The question for InN (rock salt) is at which strain along [001] under uniaxial stress its volume per atom reaches 12.830 Å³, within 0.008 Å³. We answer it with PBEsol calculations in SIESTA. Only the settings -1.6, -0.8, 0, +0.8 and +1.6 % are available for runs.

A first run at 0 % yields 12.887 Å³. Our current value was too high. Physics helps here: stretching a crystal usually gives it more volume. That fixes the side of the next setting, −1.6 %, and the run there gave 12.806 Å³.

The last two runs define a straight line that crosses the target at about −1.13 %. At −0.8 %, the closest setting we can use, the result is 12.846 Å³. The target of 12.830 Å³ lies between the results for −1.6 % and −0.8 %, which are neighbouring settings, but neither result falls within the tolerance. The closest is −0.8 %, at 12.846 Å³. A straight line between the two results reaches the target at about −1.12 %.